Which share of Y replaced by Ti gives Y2O3 (R-3c) a formation energy of -3.0053 eV/atom, within 0.0300 eV/atom, is determined here by calculations with PBE in VASP. Runs could be performed at 0, 25, 50, 75 and 100 % and at no other settings.

The search begins at 25 %, which gives -3.3260 eV/atom. Too low as it stands, the result leaves the direction open, so the next run is placed at 50 %. It gives -3.2001 eV/atom. On a straight line through the two latest results, the target falls at about 89 %, and the run at 100 %, the nearest available setting, gives -2.9111 eV/atom. By a linear estimate from the last two runs, the target lies at about 84 %. At 75 %, the nearest setting available, the value is -2.9954 eV/atom. That result is within the tolerance, and no further runs were needed.